Finding a target volume per atom among crystals of three elements

Calculations with PBE+U in VASP 6.6.1, done one candidate at a time, were used to find which of 11 crystals of three elements has a volume per atom of 15.6 Å³, within 0.4 Å³. Mean atomic mass is available for all candidates beforehand:

| candidate | structure | mean atomic mass (u) |
|---|---|---|
| CoHgF4 | Pbcn | 55.92 |
| La4CoO7 | C2/m | 60.55 |
| FeCo2O4 | Imma | 33.96 |
| Gd6Fe7Pt16 | Fm-3m | 153.64 |
| Mn3PbO7 | P2_1/m | 44.00 |
| MnFeF5 | C2/c | 29.40 |
| Gd3Si2P4 | C2/c | 72.42 |
| Eu2ZnO3 | C2/c | 69.55 |
| GdMn3Pb2 | P6/mmm | 122.74 |
| V2Pb2O7 | Imma | 57.12 |
| Ba2Cr2O5 | Pbam | 50.96 |

The choice is guided by earlier results for crystals of three elements, where a higher mean atomic mass mostly came with a larger volume per atom. Starting with Gd3Si2P4, the volume per atom comes out as 21.6 Å³. That is above target. Next is MnFeF5, with a lower mean atomic mass of 29.40 u. Result: 13.7 Å³. Linear estimate from the last two points: mean atomic mass about 39.75 u. Nearest candidate left: Mn3PbO7 at 44.00 u. Result: 11.8 Å³. Mn3PbO7 breaks the expected trend, which shows that mean atomic mass does not account for everything. Since the value is too low, a higher mean atomic mass is needed. Eu2ZnO3, with 69.55 u, gives 15.7 Å³. That is close enough to 15.6 Å³ to be within the tolerance, so this crystal is the one sought.